Target for this search: a band gap of 1.36 eV for GaP (wurtzite), within 0.03 eV, set by choosing the share of Ga replaced by Al. The runs are done with WC in GPAW 26.7.0. Relaxation of the structures had been done with PBE before this step. The available settings are 0, 16.7, 66.7, 83.3 and 100 %, and runs at settings in between are not possible.

A first run at 100 % comes out at 1.85 eV. Starting from an end setting gave a result that is too high. The search therefore proceeds in the one direction left open, to 66.7 %, where the result is 1.59 eV. From the last two runs, a straight line puts the target at about 37 %. Closest to that is 16.7 %, with a result of 1.34 eV. That is close enough to 1.36 eV, and the search stops after three runs.